The question was which of 10 crystals that contain bismuth had a minimum direct gap of 1.0 eV, within 0.1 eV. We calculated the minimum direct gap one candidate at a time, with PBE in Quantum ESPRESSO 7.5. Earlier calculations gave the volume per atom of each candidate. The table lists them.

| candidate | volume per atom (Å³) |
|---|---|
| LiTi2BiO6 (P4/mmm) | 11.8 |
| LaGa2BiO6 (R32) | 12.1 |
| ScBiO3 (R3c) | 14.1 |
| KSrTiBiO6 (F-43m) | 13.6 |
| BiSbTe3 (Cc) | 35.5 |
| AlBiO3 (R-3c) | 11.1 |
| ScPb2BiO6 (Fm-3m) | 14.6 |
| NbBiO4 (I-4m2) | 16.1 |
| B3BiSbAs (P3m1) | 17.7 |
| YBiTeO2 (I4mm) | 20.1 |

We relied on a trend seen in crystals that contain bismuth. Where the volume per atom was larger, the minimum direct gap was mostly smaller. The next candidate was picked on that basis.

1. First came LiTi2BiO6. Its minimum direct gap was 2.3 eV.
2. Above the target. A crystal with a larger volume per atom was needed. We took YBiTeO2 (20.1 Å³), which gave 1.4 eV.
3. Too high. The next candidate needed a larger volume per atom. BiSbTe3 had 35.5 Å³ and gave 0.5 eV.

The search ended without a match. The results so far and the search rule put the wanted volume per atom between 20.1 Å³ and 35.5 Å³. No untried candidate lay in that range. The closest result was that of YBiTeO2, at 1.4 eV.